The aim is to determine at which strain along [0001] under uniaxial stress the density of Ti2Ta2NbC5 (R3m) reaches 9.64 g/cm³, within 0.01 g/cm³. This is addressed with calculations at the PET-OMAD-S level in UPET. Calculations are available only at -2.25, -1.5, -0.75 and 0 %.

Initially, a run is made at 0 %. It returns 9.61 g/cm³.

The value obtained so far is too low. Since stretching a crystal usually lowers its density, the next setting is −1.5 %, which gives 9.67 g/cm³.

A linear estimate from the last two runs places the target at about −0.75 %. The run is made at −0.75 %, the nearest available setting, and gives 9.64 g/cm³.

The result meets the target of 9.64 g/cm³ within the tolerance, so the search stops after three runs.